At which thickness of a film with (11-20) faces does the surface energy of Si2GeC (R3m) come to 0.735 J/m², within 0.010 J/m²? We answer this with PBEsol calculations in GPAW 26.7.0. The workflow supports runs at 5.1, 6.7, 8.4 and 10.1 Å and at no other settings.

Our first run is at 8.4 Å and gives 0.631 J/m².

This is below the target, and one point is not enough to show which way to move. A second run at 10.1 Å gives 0.540 J/m².

We moved away from the target with that step, so we turn around and try 5.1 Å. The result there is 0.819 J/m².

The target lies between the results at 5.1 Å and 8.4 Å, so we try 6.7 Å, which lies between them. It gives 0.738 J/m².

That is inside the tolerance for a target of 0.735 J/m², so we stop after four runs.